The task is to find, among 11 crystals that contain lead, one whose minimum direct gap is 4.392 eV to within 0.200 eV. Each candidate is calculated in turn with r2SCAN0 in VASP 6.6.1. The crystal structures were relaxed beforehand with a different method, r2SCAN. To guide the search we use the mean atomic mass, already known for each candidate and listed below.

```json
[
  {"candidate": "ZrTiPb2O6", "structure": "Fm-3m", "mean atomic mass (u)": 64.95},
  {"candidate": "Ti2SnPb3O9", "structure": "Pm", "mean atomic mass (u)": 65.34},
  {"candidate": "TlPbBr3", "structure": "Pnma", "mean atomic mass (u)": 130.26},
  {"candidate": "TlPbI3", "structure": "Pnma", "mean atomic mass (u)": 158.46},
  {"candidate": "CaTi2PbO6", "structure": "P4mm", "mean atomic mass (u)": 43.90},
  {"candidate": "BaZr2PbO6", "structure": "P4mm", "mean atomic mass (u)": 62.30},
  {"candidate": "Hg5PbSe3S3", "structure": "Cm", "mean atomic mass (u)": 128.60},
  {"candidate": "Pb5Te2Se3", "structure": "R-3m", "mean atomic mass (u)": 152.81},
  {"candidate": "Cd5PbSe3S3", "structure": "Cm", "mean atomic mass (u)": 91.86},
  {"candidate": "TlPbCl3", "structure": "Pnma", "mean atomic mass (u)": 103.59},
  {"candidate": "BaZr2PbO6", "structure": "P4/mmm", "mean atomic mass (u)": 62.30}
]
```

Earlier results for crystals that contain lead suggest a trend: a higher mean atomic mass usually comes with a smaller minimum direct gap. The choice of candidates follows this trend.

We begin with Hg5PbSe3S3, which gives 1.560 eV. Too low. We therefore choose BaZr2PbO6 (P4mm), with a lower mean atomic mass of 62.30 u, and obtain 5.851 eV. From the last two results, a straight line suggests a mean atomic mass of roughly 84.84 u. Among the candidates still open, Cd5PbSe3S3 is closest with 91.86 u. It gives 3.079 eV. The linear estimate gives a mean atomic mass of about 77.86 u. The nearest candidate left is Ti2SnPb3O9, whose mean atomic mass is 65.34 u, and its result is 4.531 eV. This crystal meets the target of 4.392 eV within the tolerance, so it is the one we were looking for. The search took four runs.